Using LDA in CP2K 2026.2, we go through 9 crystals that contain aluminium one by one, looking for a minimum direct gap of 5.48 eV within 0.20 eV. The geometries come from an earlier relaxation with PBE.

The mean atomic mass of each candidate is known beforehand and is shown below.

```
candidate          mean atomic mass (u)
AlGa2N3 (P6_3mc)                   34.7
ScAl3In4N8 (Cm)                    43.6
Al2O3 (Pbcn)                       20.4
Al3Ga2As5 (R3m)                    59.5
Al4GaIn2P7 (Imm2)                  44.6
Al2CoO4 (spinel)                   25.3
YAlGa4N6 (P3m1)                    39.9
Sc2AlIn2BN6 (Cm)                   36.8
AlHO2 (Pnma)                       15.0
```

In earlier results for crystals that contain aluminium, the ones whose mean atomic mass is higher mostly have a minimum direct gap that is smaller, so the mean atomic mass is a useful guide here. We start with YAlGa4N6, which gives a minimum direct gap of 1.73 eV. Below the target. Al2O3 has a lower mean atomic mass, 20.4 u, and gives 5.21 eV. From a straight line through the last two results, the target lies at a mean atomic mass of about 18.9 u. The best match left is AlHO2, with 15.0 u, and it gives 5.42 eV. That matches the target of 5.48 eV, and the search ends after three runs.